Effective electron mass of WMoSe4 (P-3m1) as a function of pressure

The aim is to find the pressure at which the effective electron mass of WMoSe4 (P-3m1) reaches 0.494 mₑ, within 0.006 mₑ. Calculations with rev-vdW-DF2 in Quantum ESPRESSO are used to answer this. Because the runs were restricted to 0, 1.5, 3 and 6 GPa, intermediate settings are not considered here.

A first calculation is made at 0 GPa and gives 0.574 mₑ. Because the opening run at the extreme end of the range already produced a value above the target, the search could move in one direction only. At 1.5 GPa the result was 0.526 mₑ.

Drawing a straight line through the two most recent results puts the target near 2.5 GPa. The closest setting that can be used, 3 GPa, yields 0.497 mₑ. Since the target of 0.494 mₑ is met within the tolerance, the search stops here.